At which biaxial strain in the (0001) plane does the band gap of LaCl3 (P6_3/m) come to 4.891 eV, within 0.010 eV? I answered this with r2SCAN calculations in Quantum ESPRESSO 7.5. The geometries were relaxed with PBE in a separate step before I ran these calculations. The settings are limited to 0, +1.2, +2.4 and +3.6 %, so any run has to use one of them.

I began with a run at 0 % and got 5.038 eV. Starting from the extreme setting gave a result above the target, so there was only one direction left to go. I moved to +2.4 %, and the result was 4.889 eV. Since this lies within the tolerance, no further runs were needed. The search took two runs in total. By interpolating between the runs, I place the exact target of 4.891 eV at about +2.37 %.